My question here is simple: what biaxial strain in the (0001) plane brings the strain normal to the plane of GaSb (wurtzite) to -0.20 %, give or take 0.04 %? To find out, I ran vdW-DF-C09 calculations in SIESTA 5.4.2. Only the following settings could be computed: -1, -0.5, +0.5 and +1 %.

My first run, at +1 %, gives -0.39 %.

So far the value was too low. It is well established that a crystal that is stretched in a plane usually gets thinner across it, so the next setting to try was -0.5 %, and it gave 0.22 %.

A straight line through the last two runs reaches the target at about +0.53 %. The nearest setting available is +0.5 %, and it gives -0.20 %.

With -0.20 % at +0.5 %, I have reached -0.20 % within the tolerance, after three runs.